Among 17 crystals that contain cadmium, one with a shear modulus of 38.13 GPa, within 0.60 GPa, was sought. Each candidate was calculated in turn with PBE in VASP.

Earlier calculations had already given the mean nearest-neighbour distance of every candidate. These values are listed below.

```
candidate          mean nearest-neighbour distance (Å)
BeCdSn2P4 (I-4)                                   2.34
CdAg (CsCl type)                                  2.94
CdSe (P3_221)                                     2.68
MgZnCd2Se4 (I-4)                                  2.55
Zn4CdS5 (I-4m2)                                   2.38
MgCd4TeS4 (I-4m2)                                 2.58
MgZn2Cd2S5 (R3m)                                  2.43
Cd2AsBr (P3m1)                                    2.68
Zn2Cd2HgS5 (R3m)                                  2.44
Zn2Cd2Te3Se (R3m)                                 2.65
Zn3CdSe2S2 (Pm)                                   2.43
Cd4Te3Se (P-43m)                                  2.77
ZnCd2HgS4 (P3m1)                                  2.49
Cd4TeSe3 (P-43m)                                  2.72
Li2CdSiSe4 (I-4)                                  2.42
Cs2CdHgF6 (Fm-3m)                                 2.48
MgCd2SeS2 (P3m1)                                  2.55
```

Previous results for crystals that contain cadmium indicated that the shear modulus mostly fell as the mean nearest-neighbour distance rose, those with a larger mean nearest-neighbour distance having a lower shear modulus. The search followed this.

The calculation for MgCd4TeS4, taken first, gave 16.47 GPa. The value was below the target. A smaller mean nearest-neighbour distance was needed, and BeCdSn2P4, at 2.34 Å, gave 37.76 GPa. BeCdSn2P4 gave 37.76 GPa, which met the target. In all, two runs were made.